## Biaxial strain in the (0001) plane and the minimum direct gap of WMoTe4 (P-6m2)

Calculations with rev-vdW-DF2 in Quantum ESPRESSO were run to find the biaxial strain in the (0001) plane that brings the minimum direct gap of WMoTe4 (P-6m2) to 0.751 eV, within 0.020 eV. Runs are restricted to 0, +1.5, +3 and +4.5 %, and no intermediate settings can be computed.

Starting at +4.5 %, the calculation yields 0.623 eV. A value that is too low, from a first run at an extreme setting, leaves settings on one side only. Next in line was +1.5 %, which gave 0.806 eV. Drawing a straight line through the last two results puts the target near +2.4 %, so the next run is at +3 %. It gives 0.707 eV. The search ends without a match. Between +1.5 % and +3 %, which are neighbours among the available settings, the target of 0.751 eV is bracketed, yet both results miss the tolerance. The nearer one belongs to +3 % (0.707 eV), and linear interpolation puts the target at about +2.3 %.